Using LAK in VASP 6.6.1, we calculate the Fermi velocity of one candidate after another from 13 crystals that contain copper until one comes within 0.40 ×10⁵ m/s of 1.77 ×10⁵ m/s. The calculations use structures that had previously been relaxed with r2SCAN.

The mean atomic mass is already known for every candidate and is listed in the table below.

| candidate | structure | mean atomic mass (u) |
|---|---|---|
| CuAuO2 | R-3m | 73 |
| Nb2AlCu | Pmmm | 69 |
| ZrCu | CsCl type | 77 |
| Cu2Ag | P-3m1 | 78 |
| Al2CuAg | Pmm2 | 56 |
| V3Cu | Cu3Au type | 54 |
| CuPdSnBi | P3m1 | 124 |
| Sc3Cu | Cu3Au type | 50 |
| CuRu3 | Pmm2 | 92 |
| InCuAgAu | F-43m | 121 |
| TiAlCu2 | P4/mmm | 50 |
| Cu2SnSb | Cmmm | 92 |
| Ti3Cu | Cu3Au type | 52 |

The choice is guided by earlier results for crystals that contain copper, in which those with a higher mean atomic mass mostly have a higher Fermi velocity as well. Starting with Cu2SnSb, we obtain a Fermi velocity of 10.68 ×10⁵ m/s. As the result lies above the target, the next choice is Sc3Cu, with a lower mean atomic mass of 50 u. It gives 1.35 ×10⁵ m/s. From the last two results, a straight line suggests a mean atomic mass of about 52 u. The remaining candidate closest to this is Ti3Cu (52 u), giving 1.63 ×10⁵ m/s. This crystal is therefore the one we were looking for, and no further candidates need checking.